Target: a uniaxial stress of -3.6 GPa for In2Fe4Co (R-3m), within 0.3 GPa. The setting varied is strain along [0001] under uniaxial stress, and each run is carried out with PBEsol in VASP. No intermediate settings are available, as runs are limited to -1.5, -0.75, +0.75 and +1.5 %.

A first calculation at +1.5 % returns 2.9 GPa. Because more stretching needs more tensile stress and the current value is too high, the workflow selects -0.75 % as the next setting. It returns -1.7 GPa. The last two runs, joined by a straight line, point to about -1.68 %. Running at the nearest available setting, -1.5 %, gives -3.6 GPa. This lies within the tolerance, so the search ends.